**Crystals of space group R-3m with a chosen minimum optical phonon frequency**

Target: a minimum optical phonon frequency of 191.71 cm⁻¹, within 6.00 cm⁻¹. Candidates: 13 crystals of space group R-3m. Method: PBEsol in VASP, one calculation at a time. We start from known values. Earlier calculations give the following bulk modulus for the candidates:

```
candidate   bulk modulus (GPa)
Mg3ZnSe4                  69.1
ZrAlC2                   204.3
LaTlS2                    45.9
SrCN2                     62.6
Ga3InCd2O8               160.5
NaLaTe2                   29.0
TlSbTe2                   36.6
Nb2AlN                   179.2
SrZrN2                   162.9
BaCdF4                    79.4
KCoO2                    144.5
NaInTe2                   32.0
CsBiSe2                   35.0
```

Earlier data on crystals of space group R-3m help here. Those with a higher bulk modulus tend to have a higher minimum optical phonon frequency. So the bulk modulus points to the next candidate.

1. Start with Nb2AlN. Result: 102.16 cm⁻¹.
2. Too low. Next comes a crystal with a higher bulk modulus, ZrAlC2 (204.3 GPa). Result: 191.90 cm⁻¹.

The result is within the tolerance. The search ends with this crystal.